Value of share of N replaced by As giving a required lattice parameter c for Ga2InN3 (Cmc2_1)

At which share of N replaced by As does the lattice parameter c of Ga2InN3 (Cmc2_1) reach 6.092 Å, within 0.060 Å? Calculations with PBE+D3 in CP2K 2026.2 answer this. The available settings are limited to 0, 16.7, 50 and 83.3 %.

The first run, at 16.7 %, gives 5.693 Å. The result lies below the target, and a single run gives no direction. The run at 0 % gives 5.384 Å. Taking the last two runs as a straight line, the target falls at about 38 %. The closest setting available, 50 %, yields 6.081 Å. That is close enough to the target, so the search stops here.